Calculations with PBEsol, carried out in the unnamed plane-wave code, are used to find the share of Ga replaced by Al that brings the formation energy of Ga3InSbAs3 (Cm) to −0.2058 eV/atom, within 0.0040 eV/atom. The data cover the settings 0, 33.3, 66.7 and 100 % and no others.

Starting at 100 % yields −0.2767 eV/atom. Too low a value at the very first setting, which lies at one end of the range, leaves settings on one side only. Of these, 33.3 % is tried next and gives −0.2164 eV/atom. Moving further in the same direction, to 0 %, gives −0.2039 eV/atom. The search is complete after three runs, since the result lies within the tolerance.